I look among 8 crystals of three elements for one with an effective hole mass of 0.28 mₑ, within 0.06 mₑ. Each candidate is calculated separately with r2SCAN in the unnamed plane-wave code. Before these calculations, I relaxed the crystal structures with a different method, PBEsol. The table below lists the band gap of each candidate, taken from earlier calculations.

```
candidate        band gap (eV)
TaCu3S4 (P-43m)          2.088
TaSbO4 (I-4m2)           0.783
In5As3P2 (R3m)           0.442
Si4GeSn (P-1)            0.647
MgZn4O5 (I-4)            1.676
V2ZnO6 (C2)              2.859
GaInO3 (Cm)              1.825
ScInN2 (R-3m)            2.314
```

In earlier results for crystals of three elements, the band gap and the effective hole mass mostly rise together: a larger band gap usually means a larger effective hole mass. I let this guide the search. My first calculation is for TaSbO4, which gives 0.59 mₑ. The result is above the target. I therefore choose In5As3P2, with a smaller band gap of 0.442 eV, and get 0.09 mₑ. I draw a straight line through the last two points and read off a band gap of about 0.572 eV. Among those left, Si4GeSn (0.647 eV) is nearest, and I get 0.17 mₑ. After three runs, I have not found the crystal I am looking for. The results so far and the rule that guided the search put its band gap between 0.647 eV and 0.783 eV, but none of the candidates I have not yet tried falls in that range. The closest result was for Si4GeSn, at 0.17 mₑ.